Which of 9 crystals that contain gallium had a band gap of 1.16 eV, within 0.10 eV? To find out, we calculated the band gap of one candidate at a time, using LDA in GPAW. We did not relax the structures in this step. They had already been relaxed with PBEsol. The mean atomic mass of each candidate was known beforehand and is listed below.

| candidate | mean atomic mass (u) |
|---|---|
| ScGaN2 (P4/mmm) | 35.7 |
| Ga2O3 (Pbcn) | 37.5 |
| GaIn3Bi3Sb (Pmm2) | 145.4 |
| ScGaIn2O6 (R3) | 44.0 |
| Ga12BiSb4AsP6 (Cm) | 74.7 |
| GaAgTeSe (Cm) | 96.0 |
| GaInO3 (Cm) | 46.5 |
| Ga3As2P (I-4m2) | 65.0 |
| GaAlN2 (F-43m) | 31.2 |

Among crystals that contain gallium, a higher mean atomic mass had mostly gone together with a smaller band gap in earlier results. This pattern helped us decide which candidate to try. We started with GaIn3Bi3Sb. Its band gap was 0.00 eV. Since the value was too low, the next candidate needed a lower mean atomic mass. We took GaAgTeSe (96.0 u), which gave 0.00 eV. The result was below the target. We therefore picked Ga3As2P, with a lower mean atomic mass of 65.0 u, and got 0.75 eV. A straight line through the last two results gave about 48.1 u for the mean atomic mass we needed. The closest candidate still available was GaInO3, at 46.5 u, and it gave 1.15 eV. Since this matched the target of 1.16 eV closely enough, we had found the crystal we wanted.